Among 8 sheets that contain tin, we seek one with an ionisation energy of 4.9 eV (within 0.1 eV). Candidates are calculated singly, with HSE06@PBE in GPAW, until one meets this. Before these calculations, the structures were relaxed with rev-vdW-DF2.

The table below lists the band gap of each candidate, taken from earlier calculations.

```
candidate          form  band gap (eV)
SnPbBr4        2 layers           2.96
GeSnPI     single layer           1.52
PtSnSe4    single layer           1.80
SnBiSbTe4      2 layers           0.67
GeSnPCl    single layer           1.55
SnSO4      single layer           5.61
SnPbO2     single layer           3.40
MoSnO5         2 layers           4.13
```

The choice is guided by earlier results for sheets that contain tin, in which those with a larger band gap mostly have a higher ionisation energy as well. Starting with SnSO4, we obtain an ionisation energy of 9.0 eV. Since the value exceeds the target, the next candidate should have a smaller band gap. This is PtSnSe4, at 1.80 eV, which yields 6.0 eV. That is too high, so the next candidate is a crystal with a smaller band gap: SnBiSbTe4, whose band gap is 0.67 eV. It gives 4.9 eV. So SnBiSbTe4 is the crystal sought, with a value of 4.9 eV against 4.9 eV, found after three runs in all.